We want the biaxial strain in the (0001) plane at which AlGaIn2O6 (P-6m2) has a band gap of 3.404 eV, to within 0.007 eV. To find it we run HSE06@PBE in GPAW 26.7.0 at several settings. The atomic positions and cell shapes used here were obtained earlier with PBEsol. The setup allows runs at -0.5, 0, +0.5 and +1 % and at nothing in between.

Our first setting is 0 %. It gives 3.449 eV. That is too high, and a single run does not tell us which way to go, so we make a second run at +0.5 %. It gives 3.403 eV. The result lies within the tolerance, and we stop the search at this point.